### Matching a wanted density of states near the Fermi level within a set of crystals of space group P6/mmm

The task is to find, among 8 crystals of space group P6/mmm, a crystal with a density of states near the Fermi level of 1.0 states/eV per atom, within 0.1 states/eV per atom. We calculate the density of states near the Fermi level for one candidate after another, with PBE in VASP. The crystal structures were not relaxed with the same method. That step had already been done with PBEsol. For every candidate the mean atomic mass is known in advance, as listed below.

<table>
<tr><th>candidate</th><th>mean atomic mass (u)</th></tr>
<tr><td>VB2</td><td>24</td></tr>
<tr><td>LaPd5</td><td>112</td></tr>
<tr><td>LaAg2</td><td>118</td></tr>
<tr><td>NbB2</td><td>38</td></tr>
<tr><td>LaCu2</td><td>89</td></tr>
<tr><td>YIn2Ru3</td><td>104</td></tr>
<tr><td>HfB2</td><td>67</td></tr>
<tr><td>TaB2</td><td>68</td></tr>
</table>

For crystals of space group P6/mmm, earlier results suggest a simple trend: the mean atomic mass and the density of states near the Fermi level tend to rise together, so a higher mean atomic mass mostly means a higher density of states near the Fermi level. We let this trend guide the search.

The first candidate is LaCu2, and its density of states near the Fermi level comes out as 0.6 states/eV per atom. We are below the target, and a crystal with a higher mean atomic mass comes next: LaAg2, at 118 u. Its result is 0.9 states/eV per atom. Since this falls within the tolerance, this crystal is the answer, found after two runs.